A crystal with the chosen formation energy among crystals of space group I4mm

The question is which of 11 crystals of space group I4mm has a formation energy of -2.032 eV/atom, within 0.070 eV/atom. The formation energy is calculated for one candidate at a time with PBE in VASP.

The mean nearest-neighbour distance of each candidate is known from earlier calculations and is listed below.

| candidate | mean nearest-neighbour distance (Å) |
|---|---|
| Ge4PbTe3Se2 | 2.78 |
| CaGaNi2Si | 2.48 |
| HfWSe5 | 2.42 |
| Zr2HfCN2 | 2.29 |
| YAlPdO4 | 2.01 |
| Al3NiW | 2.60 |
| Sc4Al2GaN7 | 2.07 |
| CuAg2Mo2 | 2.69 |
| InCuSn | 2.88 |
| Zn2FeRu3Ge2 | 2.57 |
| LaIrSi3 | 2.55 |

Earlier results for crystals of space group I4mm show that those with a larger mean nearest-neighbour distance mostly have a higher formation energy. This guides the choice of the next candidate.

InCuSn is calculated first and gives 0.103 eV/atom. Above target. The next choice is Sc4Al2GaN7, with a smaller mean nearest-neighbour distance of 2.07 Å, giving -1.354 eV/atom. Since the value is too high, a smaller mean nearest-neighbour distance is needed. YAlPdO4 has 2.01 Å and gives -2.018 eV/atom. At -2.018 eV/atom, YAlPdO4 satisfies the target of -2.032 eV/atom. In total, three runs were made.